## Screening crystals of three elements by transverse speed of sound

I am looking for a crystal among 8 crystals of three elements whose transverse speed of sound is 3.692 km/s, within 0.050 km/s. Each candidate is calculated in turn with HSE06 in the unnamed code.

The following table shows the volume per atom of the candidates, as obtained in earlier calculations.

| candidate | structure | volume per atom (Å³) |
|---|---|---|
| Ge5SnN8 | Pm | 12.97 |
| Mg2Cd3Se5 | I-4m2 | 27.91 |
| MgHfF6 | R-3 | 15.86 |
| Zn2SeO | P-4m2 | 16.63 |
| Al2W3Mo3 | R32 | 15.08 |
| ZrHf3N4 | P4/mmm | 11.63 |
| MgZnO2 | P3m1 | 11.87 |
| NbWMo2 | P4/mmm | 15.99 |

Earlier results for crystals of three elements show that those with a larger volume per atom mostly have a lower transverse speed of sound. This guides the choice of the next candidate.

The first candidate is MgZnO2, and its transverse speed of sound comes out as 3.405 km/s. The result is below the target. I turn to a crystal with a smaller volume per atom, ZrHf3N4 (11.63 Å³), which gives 3.647 km/s. With this, the crystal that meets the target of 3.692 km/s is found, and the search ends.